Finding the biaxial strain in the (0001) plane that gives CuSn (NiAs type) the wanted basal-plane Drude plasma energy

This search concerns CuSn (NiAs type). We want the biaxial strain in the (0001) plane at which its basal-plane Drude plasma energy is 8.497 eV, within 0.009 eV. All runs use r2SCAN in the unnamed plane-wave code. Pick the setting from this list: -2.4, -1.2, 0, +1.2 and +2.4 %. Other values cannot be run.

Run 1 is at 0 %. We get 8.569 eV. The result is above the target. To find the direction, we run at −2.4 %. This gives 8.683 eV. We draw a straight line through the last two results. It meets the target at about +1.5 %. We run at +1.2 %, the closest setting we have, and get 8.561 eV. A straight line through the last two runs reaches the target at about +3.1 %. The nearest available setting is +2.4 %. It gives 8.499 eV. The result at +2.4 % is 8.499 eV. This is close enough to 8.497 eV, so we stop here.